# Searching crystals of space group Cm for a target longitudinal speed of sound

The task: find one of 11 crystals of space group Cm whose longitudinal speed of sound is 3.1 km/s, within 0.2 km/s. We calculate candidates one by one with r2SCAN in the unnamed plane-wave code. The mean atomic mass of every candidate is already known. The table lists it.

| candidate | mean atomic mass (u) |
|---|---|
| Al4SbAsP2 | 46 |
| In4SbAsP2 | 90 |
| Y2HfGeO7 | 49 |
| B6AsN5 | 17 |
| AlB2SbAsP | 46 |
| Cu2GeSe3 | 73 |
| B4SbAsP2 | 38 |
| GaInP2 | 62 |
| Ga4SbAsP2 | 67 |
| ZnHg2Te2S | 126 |
| GaCdCuS3 | 57 |

Earlier results for crystals of space group Cm show that those with a higher mean atomic mass mostly have a lower longitudinal speed of sound. We use this to guide the choice.

Candidate one is B6AsN5. The calculation gives 12.6 km/s. This is too high. So we pick a crystal with a higher mean atomic mass: ZnHg2Te2S, with 126 u. It gives 3.2 km/s. So this crystal is the one we want. The search ends.